Which of 12 crystals that contain iodine has a maximum zone-centre phonon frequency without LO shift of 142 cm⁻¹, within 10 cm⁻¹? The maximum zone-centre phonon frequency without LO shift is calculated for one candidate at a time, with PBE in CP2K.

The following table gives the volume per atom of each candidate. All values come from earlier calculations.

```
candidate,structure,volume per atom (Å³)
CsGeI2Cl,Pmmm,39.52
CaZnPI,R3m,29.47
CaAg2IN,P4/mmm,20.84
Ca2IN,R-3m,23.17
LaSc2S4I,P4/mmm,30.97
Sr2IN,R-3m,27.64
LiCuIBr,R3m,27.41
SrPbPI,Pmm2,46.17
Ba2SbI,P4/mmm,45.99
Cs5ICl4,P4/mmm,46.20
Li2PdI6,I4/mmm,37.09
CsPbI2Cl,Pmmm,45.74
```

Among crystals that contain iodine, a larger volume per atom mostly goes with a lower maximum zone-centre phonon frequency without LO shift. This is known from earlier results. The search uses it to pick candidates.

The first candidate is CaAg2IN. Its maximum zone-centre phonon frequency without LO shift comes out as 379 cm⁻¹. That is too high. Next comes a crystal with a larger volume per atom: CsGeI2Cl, at 39.52 Å³. It gives 137 cm⁻¹. This crystal fits. The search is complete after two runs.